Sought: the pressure at which Si2GeCO8 (P3) has a lattice parameter c of 8.36 Å, within 0.01 Å. Calculations with PBE in VASP. Runs are possible only at 0, 5, 10 and 15 GPa.

First run at 15 GPa gives 8.22 Å.

5 GPa comes next, because the value is too low and pressure usually shortens the lattice parameters. It yields 8.36 Å.

That matches 8.36 Å within tolerance, and the search stops here, after two runs.